## Finding the pressure that gives GaB2PN2 (P3m1) its target band gap

We want the pressure at which the band gap of GaB2PN2 (P3m1) comes to 0.43 eV, give or take 0.01 eV. Calculations with PBEsol in Quantum ESPRESSO should tell us. The settings available for runs are 0, 4, 8, 12 and 16 GPa, and only those.

Starting point: 0 GPa, which gives 0.63 eV. Run one was already at the end of the range, and the value was too high. That leaves one direction to go, so the next run used 8 GPa. Result: 0.50 eV. From the last two runs, a linear estimate lands at about 12.3 GPa. The closest setting we can use is 12 GPa. Result: 0.43 eV. The search ends here, since this is within the tolerance. Total: three runs.